# Screening crystals that contain tantalum by density

The goal is a density of 7.21 g/cm³, within 0.20 g/cm³. There are 10 crystals that contain tantalum to choose from, and each is calculated with MACE-MPA-0 in MACE 0.3.16 only when needed.

Each candidate's mean atomic mass is given below. It does not need to be calculated:

| candidate | structure | mean atomic mass (u) |
|---|---|---|
| TaMo7 | C2/m | 107 |
| Ba2TaBiO6 | P4/mmm | 76 |
| TaNbCo6 | P4/mmm | 78 |
| HfTa3Si4 | Pmm2 | 104 |
| YTaO4 | C2/c | 56 |
| TiTaNb2Re4 | P2_1/m | 145 |
| HfTaSi | Ima2 | 129 |
| Zr3TaC4 | P-6m2 | 63 |
| Na3TaNb2O9 | Amm2 | 39 |
| TiTaPd2Si4 | Pm | 69 |

Earlier results for crystals that contain tantalum show that those with a higher mean atomic mass mostly have a higher density, and this guides the choice. We start with HfTaSi. Its density comes out as 12.35 g/cm³. With the value above the target, TiTaPd2Si4 is chosen for its lower mean atomic mass of 69 u. It yields 7.75 g/cm³. The last two results, joined by a straight line, point to a mean atomic mass of about 62 u. Of those left, Zr3TaC4 with 63 u is nearest. It yields 7.14 g/cm³. This crystal matches the target of 7.21 g/cm³ within the tolerance, so it is the one we were looking for.